The task is to find the biaxial strain in its plane at which CdCl2 (single layer) has an ionisation energy of 7.931 eV, to within 0.006 eV, using calculations with PBEsol in GPAW. The set of possible settings is fixed: runs can be made at -1, 0, +1 and +2 %, but not at any other value.

At +2 %, where we start, the calculation gives 7.972 eV.

Since the first run already sat at an end of the range and came out too high, the search can only move the other way. +1 % gives 7.934 eV.

This lies within the tolerance of the target, so the search ends here.